To find the biaxial strain in the (001) plane that brings the volume per atom of GeO2 (rutile) to 9.366 Å³ (tolerance 0.010 Å³), we ran a series of PBEsol calculations in the unnamed plane-wave code. Only the settings -1, -0.5, 0, +0.5 and +1 % are accessible in the present set of runs.

A first calculation at 0 % results in 9.425 Å³. At this stage the result was too high. It is known that stretching a crystal usually gives it more volume, so −1 % was chosen next, giving 9.298 Å³.

A straight line through the last two runs reaches the target at about −0.46 %. The nearest available setting, −0.5 %, gives 9.361 Å³. Since this result is within the tolerance, no further runs were needed. In total, the search took three runs.